Screening crystals of three elements for a target minimum direct gap

The goal is a minimum direct gap of 2.9 eV, within 0.2 eV. We test 13 crystals of three elements one by one, using PBE in VASP. We used structures relaxed with PBEsol. We already know the mean atomic mass of all candidates. The table shows it.

```
candidate         structure  mean atomic mass (u)
LaBO3                  Pnma                  39.5
TlBiS2                 R-3m                 119.4
K2Si2O5              I4_1/a                  23.8
K2PdC2                P-3m1                  41.7
AgNbO3     cubic perovskite                  49.8
In2HgSe4               Aem2                 106.6
Sc2GaN3               P-3m1                  33.6
ZrHfO4                 R-3m                  55.6
ZrTiO4               I4_1/a                  33.8
Ca5Br8Cl2              P4/n                  60.7
TaNbN2                 Imm2                  75.5
CdPbO2               P2_1/m                  87.9
Al3Sb2P              Cmc2_1                  59.2
```

In earlier results for crystals of three elements, a smaller minimum direct gap mostly comes with a higher mean atomic mass. Candidates are chosen with this in mind.

First, In2HgSe4: the minimum direct gap is 0.4 eV.

Below the target, the search moves to a lower mean atomic mass and takes Ca5Br8Cl2 (60.7 u). This gives 4.4 eV.

By a straight line through the last two points, the target lies near a mean atomic mass of 77.9 u. We take TaNbN2, with 75.5 u, and obtain 0.6 eV.

The search ended without a match. The results so far and the search rule place the wanted mean atomic mass between 60.7 u and 75.5 u. No untried candidate falls in that range. The closest result was that of Ca5Br8Cl2, at 4.4 eV.